Setting pressure so that Cu2AgSn (F-43m) has the wanted volume per atom

PBEsol calculations in SIESTA are used to find the pressure at which Cu2AgSn (F-43m) has a volume per atom of 14.010 Å³, to within 0.070 Å³. The available settings are 0, 4, 8 and 16 GPa, and no runs can be made at other values.

First run at 0 GPa: 15.509 Å³. Current value: too high. It is known that pressure lowers the volume per atom. This points to 4 GPa as the next setting, and it gives 15.060 Å³.

Drawing a straight line through the last two results gives about 13.4 GPa. 16 GPa is the nearest setting and yields 14.021 Å³. That lies close enough to the target of 14.010 Å³, and the search stops here after three runs.